We seek the biaxial strain in the (010) plane at which Sr4ZrTi3O12 (Pmmm) has a minimum direct gap of 2.458 eV, to within 0.005 eV, and we use MS2 in VASP 6.6.1 to find it. All structures enter these calculations after a prior relaxation with r2SCAN. We can run the calculation only at -0.5, 0, +0.5 and +1 %.

The first run, at 0 %, gives 2.500 eV. Too high a value and only one run leave the direction open. A second calculation at -0.5 % returns 2.512 eV.

The last run lies further from the target than the one before, so we cross to +0.5 %. It returns 2.458 eV. This meets the target 2.458 eV within the tolerance and ends the search after three runs.